For GaP (zinc blende), the shear strain between [110] and [001] that gives a band gap of 1.44 eV, within 0.02 eV, is sought with LDA calculations in FLEUR MaX-R8.1. Structural relaxation used a different method, PBEsol. Only the settings 0, +1.5, +3 and +4.5 % are available for runs.

At +4.5 %, the result is 1.03 eV.

The first run sat at the edge of the settings and fell short. Only one side is left to try. +1.5 % comes next and yields 1.35 eV.

A linear estimate from the last two runs puts the target near +0.7 %. The closest setting, 0 %, yields 1.43 eV.

The result lies within tolerance, and the search is complete after three runs.

The runs above, in sequence:

| strain (%) | band gap (eV) |
|---|---|
| 4.5 | 1.03 |
| 1.5 | 1.35 |
| 0 | 1.43 |